Looking through crystals that contain lanthanum for a given band gap

Using r2SCAN in VASP, we calculate the band gap of 11 crystals that contain lanthanum one by one until a value of 3.1 eV, within 0.2 eV, is found. Before these calculations, the structures were relaxed with a different method, PBEsol.

The mean atomic mass of each candidate is already known and is listed in the table below.

| candidate | structure | mean atomic mass (u) |
|---|---|---|
| KLaTa2O6 | P4/mmm | 64 |
| LaYSb2Te2 | P4mm | 121 |
| LaSc3O6 | P3m1 | 37 |
| Ba2LaTaO6 | R-3 | 69 |
| La2YCu3O6 | C2/m | 54 |
| NaLaMg4Sb4 | P2/m | 75 |
| LaMnGa2 | P4/mmm | 83 |
| La2Hf2O7 | Fd-3m | 68 |
| LaRu2Si2 | I4/mmm | 79 |
| LaB3O6 | C2/c | 27 |
| LaScAlBiO6 | P4/n | 52 |

Among crystals that contain lanthanum, a higher mean atomic mass mostly goes with a smaller band gap, as earlier results show. This tells us which candidates to try first.

The first candidate is LaB3O6. Its band gap is 5.7 eV. Since the value is too high, we choose La2YCu3O6, which has a higher mean atomic mass of 54 u. The calculation yields 2.8 eV. From a straight line through the two latest results, the target should be near a mean atomic mass of 51 u. The nearest candidate left is LaScAlBiO6, at 52 u, with a result of 3.0 eV. This crystal therefore meets the target of 3.1 eV within the tolerance, and the search ends after three runs.